**Density of states near the Fermi level of Pt (hcp) as a function of strain along [0001] under uniaxial stress**

Calculations with PBE in Quantum ESPRESSO 7.5 are used to find the strain along [0001] under uniaxial stress at which Pt (hcp) attains a density of states near the Fermi level of 1.71 states/eV per atom, to within 0.01 states/eV per atom. Runs can be carried out at -1.5, -0.75, 0, +0.75 and +1.5 %, and at no other setting.

Starting at 0 %, the calculation returns 1.79 states/eV per atom. The result lies above the target. Since one run alone does not indicate the direction, a second run follows at -1.5 %, giving 1.91 states/eV per atom. A linear estimate from the last two results places the target near +1.00 %. The closest setting available, +0.75 %, yields 1.75 states/eV per atom. Following a straight line through the two latest results leads to about +1.31 %. The nearest setting, +1.5 %, produces 1.71 states/eV per atom. With the result inside the tolerance, the search is complete after four runs.